Which of the films with (11-20) faces has the wanted electron affinity

We look for a crystal with an electron affinity of 2.9 eV within 0.1 eV among 14 films with (11-20) faces. Each candidate gets its own AM05 calculation in SIESTA 5.4.2. For each candidate, the table gives the band gap known from earlier calculations.

```
candidate          crystal structure                    film  band gap (eV)
CdSiP2(11-20)                      –   8 Å, P at the surface            0.5
CsClO3(11-20)                    R3m                   6.3 Å            5.2
Cd2Si2AsP3(11-20)                  –  8 Å, As at the surface            0.5
AlN(11-20)                  wurtzite                   4.7 Å            2.2
Hg2TeS(11-20)                    R3m                   4.4 Å            1.7
KYS2(11-20)                     R-3m                   4.0 Å            3.2
LaLuO3(11-20)                   P3m1                   7.5 Å            3.2
ZnTe(11-20)                 wurtzite                   8.6 Å            2.3
GaIn2Sb3(11-20)                 P3m1                   6.8 Å            0.3
SrMgTeSe(11-20)                  R3m                   6.5 Å            2.0
SbAs(11-20)                      R3m                  10.1 Å            0.2
AlP(11-20)                  wurtzite                   5.8 Å            1.2
LiTaO3(11-20)                    R-3                   5.3 Å            4.0
NaBiSeS(11-20)                   R3m                   6.1 Å            0.7
```

To choose candidates, we use a trend from earlier results: among films with (11-20) faces, a larger band gap mostly comes with a smaller electron affinity.

The search begins with CsClO3(11-20) and obtains 0.9 eV. Since the value is too low, we choose KYS2(11-20), with a smaller band gap of 3.2 eV, and obtain 1.9 eV. A straight line through the last two results places the target at a band gap of about 1.2 eV. Among the remaining candidates, AlP(11-20) comes nearest, with 1.2 eV, and gives 4.4 eV. A linear estimate from the last two results suggests a band gap of roughly 2.4 eV. The closest remaining candidate is ZnTe(11-20) (2.3 eV), which yields 2.9 eV. This meets the target 2.9 eV, so this crystal is the one we look for. The search ends after four runs.